At which biaxial strain in the (001) plane does the volume per atom of Co3Te4 (Fd-3m) come to 21.644 Å³, within 0.030 Å³? To answer this, SevenNet-l3i5 calculations are run in SevenNet at several settings. Runs are available only at the following settings: 0, +1, +2 and +3 %.

A first run is made at 0 %. It gives 21.254 Å³. A result that is too low can be corrected with a known relation, namely that stretching a crystal usually gives it more volume. Following it, the search continues at +2 %, which gives 21.643 Å³. This result is within the tolerance, so the search ends here.